**Tuning the volume per atom of Al2AsP (Cm) by strain along [100] under uniaxial stress**

This entry determines the strain along [100] under uniaxial stress at which the volume per atom of Al2AsP (Cm) reaches 21.461 Å³, within 0.007 Å³, using MACE-MPA-0+D3(BJ) calculations in MACE. Runs exist for -0.5, 0, +0.5 and +1 % only.

At 0 %, the starting point, the result is 21.363 Å³.

It is known that stretching a crystal usually gives it more volume. With the current value too low, the next run uses +0.5 % and yields 21.412 Å³.

On a straight line through the previous two results the target falls at about +1.00 %. Running at +1 %, the nearest setting, gives 21.460 Å³.

With that, the result lies within the tolerance, and the search stops after three runs.